### Finding the pressure that gives MgCN2 (R-3m) a target effective hole mass

For MgCN2 (R-3m), the pressure is varied until the effective hole mass comes to 1.17 mₑ within 0.01 mₑ. Runs use CP2K 2026.2 with LDA. Calculations can be run at 0, 4, 8, 12 and 16 GPa and at no other settings.

The search starts at 0 GPa with a result of 1.26 mₑ. The first run used an end of the available range and gave a value above the target. Only settings on one side remain, so 4 GPa is run next. It gives 1.23 mₑ. A straight line through the last two runs reaches the target at about 12.0 GPa. The nearest available setting, 12 GPa, gives 1.17 mₑ. The tolerance is met, which completes the search after three runs.